The aim is to find the thickness of a hydrogen-capped film with (11-20) faces that brings the band gap of SiC (wurtzite) to 4.4 eV, within 0.1 eV. We answer this with HSE06@PBE in GPAW. Before computing these values, we optimize the structures with PBEsol. The available settings are limited to 4.6, 6.2, 7.7 and 9.2 Å.

At 9.2 Å, the first calculation yields 3.8 eV.
The result at the extreme setting lies below the target, which leaves settings on a single side. Of these, 6.2 Å is the next to run, and it returns 4.4 eV.
The result meets the target of 4.4 eV within the tolerance, so the search stops after two runs.